## Finding a crystal with a given density among crystals of four elements

Which of 17 crystals of four elements has a density of 2.6 g/cm³, to within 0.3 g/cm³? Calculations with PBE in VASP 6.6.1, one candidate at a time, answer this. We already have the mean atomic mass for all the candidates. It is given in the table below.

| candidate | structure | mean atomic mass (u) |
|---|---|---|
| Na2NbZnO4 | P-6m2 | 33.53 |
| AlInCoRu | P4mm | 75.45 |
| Li8SiGeO8 | Amm2 | 15.79 |
| K2TlRuF6 | Fm-3m | 49.76 |
| ScAlAg2O4 | P-3m1 | 43.96 |
| TiTaCN | P4/mmm | 63.71 |
| K2MgSnO4 | F-43m | 35.65 |
| SrSc2HfO6 | R32 | 45.20 |
| Li16Sb2N8O | R-3 | 17.87 |
| TiPtRuW | P4mm | 131.96 |
| ZrRuPb2O6 | P4mm | 70.27 |
| SiGeN2O | P2_1 | 28.95 |
| Mg2ZrHfO6 | I4/m | 41.43 |
| Co2Ni2Si7Sn | Fmm2 | 45.88 |
| BaMgC2O6 | R-3m | 28.17 |
| MgHgTeSe | Pmm2 | 107.87 |
| MgZnCdS3 | P3m1 | 49.71 |

Previous results for crystals of four elements point to a trend: a higher mean atomic mass mostly comes with a higher density. The search follows this trend.

We start with MgZnCdS3, which gives 3.6 g/cm³. Since the value is too high, a crystal with a lower mean atomic mass comes next. That is Mg2ZrHfO6, at 41.43 u, and it yields 5.5 g/cm³. For Mg2ZrHfO6, the result moves away from the target, which the rule of thumb did not lead us to expect. Other factors besides the mean atomic mass must play a part, so the search goes on. Since the value is too high, a crystal with a lower mean atomic mass comes next. That is Li8SiGeO8, at 15.79 u, and it yields 2.7 g/cm³. The result meets the target of 2.6 g/cm³, so this is the crystal we wanted.